At which share of N replaced by P does the volume per atom of GeN2 (Pa-3) come to 12.5 Å³, within 0.5 Å³? This is determined below with r2SCAN in VASP 6.6.1. The settings considered here are restricted to 0, 25, 62.5, 87.5 and 100 %.

At 0 %, a value of 8.6 Å³ is obtained. The first calculation used the setting at one end of the range and gave a value below the target. The search was accordingly restricted to the remaining side, where 62.5 % yielded 14.0 Å³. With the target lying between the values at 0 % and 62.5 %, the next calculation is performed at 25 % and results in 12.2 Å³. This lies within the tolerance, and the search was concluded after three runs.